## Biaxial strain in the (100) plane as a control on the in-plane stress of TiWO5 (Pmn2_1)

For TiWO5 (Pmn2_1), we search for the biaxial strain in the (100) plane that yields an in-plane stress of 2.98 GPa within 0.30 GPa, running PET-OMat-S calculations in UPET. Runs are available at -1.5, -0.75, +0.75 and +1.5 % and at no other settings.

A first run at -1.5 % returns -5.31 GPa. The search now has a value that is too low. Because more stretching needs more tensile stress, it turns to +0.75 %, and this run produces 2.02 GPa.

The direction is right, but the step falls short. At +1.5 %, further along, we obtain 3.69 GPa. The search ends without a match. Settings +0.75 % and +1.5 % bracket the target of 2.98 GPa, yet both miss it by more than the tolerance. The nearer result belongs to +1.5 %, at 3.69 GPa, and a straight line through the two results crosses the target at about +1.18 %.